Finding the pressure that gives Nb (bcc) the wanted product of resistivity and mean free path

The question for this entry: at which pressure does the product of resistivity and mean free path of Nb (bcc) reach 3.700 ×10⁻¹⁶ Ω m², within 0.010 ×10⁻¹⁶ Ω m²? We answer it with PBEsol calculations in VASP 6.6.1. The setup allows runs at 0, 3, 6, 9 and 12 GPa and at nothing in between.

A first calculation at 0 GPa yields 3.848 ×10⁻¹⁶ Ω m². The first run sat at one end of the available range and came out too high, so only settings on one side remain. The next run uses 3 GPa and gives 3.795 ×10⁻¹⁶ Ω m². Drawing a straight line through the last two points puts the target near 8.4 GPa. So we go to 9 GPa, which gives 3.700 ×10⁻¹⁶ Ω m². That is within the tolerance, so the search ends here.